The aim is to find the biaxial strain in the (110) plane at which Sr2ZrSnO6 (I4/m) has an in-plane stress of 3.580 GPa, to within 0.700 GPa. Calculations use PBEsol in VASP 6.6.1. We can run the calculation at -2, -1, +1 and +2 %, but not at any other setting.

At -2 %, the first result is -7.623 GPa.

So far the result is too low. It is known that more stretching needs more tensile stress. This points to +1 % as the next setting, which yields 3.370 GPa. This is within the tolerance, so the search stops here.